The aim here is to find the biaxial strain in the (0001) plane at which the strain normal to the plane of LaCuO2 (R-3m) reaches 0.70 % within 0.20 %, using PET-OMAD-S calculations in UPET 0.3.1. Runs are available at -2.4, -1.2, +1.2 and +2.4 % and at no other settings, which means the setting in question can only be one of these.

The first run, at +1.2 %, gives −1.29 %. It is known that a crystal that is stretched in a plane usually gets thinner across it. With the current value too low, this pointed the search toward −2.4 %, and the run there gave 1.28 %.

Drawing a straight line through the two most recent points puts the target at roughly −1.6 %, and the run at −1.2 %, the nearest available setting, yields 0.76 %. The result is within the tolerance of the target, which concludes the search.